## Search among crystals that contain aluminium for a target formation energy

Calculations with LDA in CP2K 2026.2 are made for one candidate after another, to find which of 11 crystals that contain aluminium has a formation energy of -0.3730 eV/atom within 0.0400 eV/atom.

The following table lists the mean atomic mass of each candidate, which is already known.

```json
[
  {"candidate": "AlGaInP3 (Cm)", "mean atomic mass (u)": 50.7},
  {"candidate": "AlGaSbP (R3m)", "mean atomic mass (u)": 62.4},
  {"candidate": "Sc3AlN4 (Imm2)", "mean atomic mass (u)": 27.2},
  {"candidate": "AlInBSb3 (Cm)", "mean atomic mass (u)": 86.3},
  {"candidate": "Al2TeSe (P-6m2)", "mean atomic mass (u)": 65.1},
  {"candidate": "AlIn2Sb3 (I-4m2)", "mean atomic mass (u)": 103.7},
  {"candidate": "Al5InP6 (C222)", "mean atomic mass (u)": 36.3},
  {"candidate": "GaAlN2 (Pmma)", "mean atomic mass (u)": 31.2},
  {"candidate": "AlInAs2 (P-4m2)", "mean atomic mass (u)": 72.9},
  {"candidate": "AlBSbAs (Pmm2)", "mean atomic mass (u)": 58.6},
  {"candidate": "Al3InBAs5 (R3m)", "mean atomic mass (u)": 58.1}
]
```

Previous calculations on crystals that contain aluminium show a tendency for the formation energy to be higher when the mean atomic mass is higher, and this informs the selection. The first candidate is AlBSbAs, whose formation energy comes out as 0.1516 eV/atom. The result exceeds the target, so the search turns to a lower mean atomic mass. With Al5InP6, whose mean atomic mass is 36.3 u, the value is -0.5647 eV/atom. A straight line through the last two results puts the target at a mean atomic mass of about 42.3 u. Of the candidates left, AlGaInP3 comes nearest (50.7 u), and it gives -0.4009 eV/atom. The crystal therefore meets the requirement, and the search stops after three runs.